# Screening crystals that contain bismuth by minimum direct gap

The task: among 12 crystals that contain bismuth, find one with a minimum direct gap of 2.3 eV, within 0.1 eV. Each candidate takes a rev-vdW-DF2 calculation in VASP 6.6.1, run one after another. We start from the formation energy values of the candidates, which come from earlier calculations:

| candidate | structure | formation energy (eV/atom) |
|---|---|---|
| AlGe2BiS5 | P3m1 | -0.57 |
| NaBiS2 | R-3m | -0.87 |
| Pb4Bi4Te5Se5 | Pm | -0.37 |
| SnBiSbTe4 | P2_1/m | -0.21 |
| LiBiNF | P3m1 | -1.08 |
| BiTeCl | P6_3mc | -0.65 |
| CuBiO2 | Pma2 | -0.83 |
| Bi2Te2Se | R3m | -0.27 |
| Ba2TaBiO6 | Pmm2 | -2.65 |
| GeBi2Sb2Te7 | P3m1 | -0.16 |
| In5BiSe9 | Cm | -0.47 |
| GeBi4Te6S | P-3m1 | -0.24 |

Earlier results for crystals that contain bismuth show that those with a higher formation energy mostly have a smaller minimum direct gap. We use this to guide the choice.

The first candidate is NaBiS2, with a minimum direct gap of 1.6 eV. Too low. We pick a crystal with a lower formation energy, LiBiNF (-1.08 eV/atom), and get 1.6 eV. Since the value is too low, the next candidate has a lower formation energy: Ba2TaBiO6 with -2.65 eV/atom, giving 2.3 eV. That is close enough to the target of 2.3 eV, so this crystal is the answer.